The question is at which biaxial strain in the (0001) plane the band gap of Ga8Se5S3 (P3m1) reaches 0.6 eV, within 0.1 eV. I answered it with PBEsol+D3(BJ) calculations in GPAW with local orbitals. The geometries come from a prior relaxation with r2SCAN+D3(BJ). The setup allows runs at -1, 0, +1 and +2 % and at no other settings.

The first setting is -1 %. The result is 1.3 eV. With the first run at the limit of the range giving a value that was too high, every remaining setting lies on one side of it. Next in line was +1 %, which gave 0.9 eV. Drawing a straight line through the last two results puts the target near +2.5 %. I ran the nearest setting, +2 %, and got 0.6 eV. That is within the tolerance of the target, so the search ends here.